Using Quantum ESPRESSO with LDA, 10 crystals of space group R-3m that contain nitrogen are screened one at a time for a minimum direct gap of 4.5 eV, within 0.1 eV.

Known values of the mean nearest-neighbour distance, from earlier calculations, are as follows.

| candidate | mean nearest-neighbour distance (Å) |
|---|---|
| ZrGe5N8 | 1.9307 |
| Y2ScInN4 | 2.3175 |
| MgCN2 | 1.4586 |
| CdCN2 | 1.5029 |
| Ge5SnN8 | 1.9297 |
| GaAlN2 | 2.0397 |
| YInN2 | 2.3499 |
| Ba2NCl | 2.8661 |
| SrCN2 | 1.5650 |
| YSc2InN4 | 2.2619 |

Among crystals of space group R-3m that contain nitrogen, a larger mean nearest-neighbour distance has mostly gone with a smaller minimum direct gap in earlier results, and the search uses this as a guide.

ZrGe5N8 was calculated first and gives 1.0 eV. The value is below target. A smaller mean nearest-neighbour distance should help, so MgCN2 (mean nearest-neighbour distance 1.4586 Å) was run next and gives 4.5 eV. This is the crystal the search was looking for, so it ends here.